To find the shear strain between [0001] and [1-100] at which Co8Si3Ge5 (R3) has a mean nearest-neighbour distance of 2.325 Å (within 0.001 Å), I ran a series of PBE calculations in VASP. The available settings are limited to 0, +2.25, +4.5 and +6.75 %, so the answer has to be taken from among these.

At 0 %, the calculation gives 2.342 Å. Since the starting point was an extreme setting and the result was too high, the search can only move in one direction. The next candidate is +4.5 %, and it yields 2.334 Å. That moved toward the target without reaching it. Continuing in the same direction to +6.75 % gave 2.325 Å. That is close enough to the target of 2.325 Å, and the search concludes after three runs.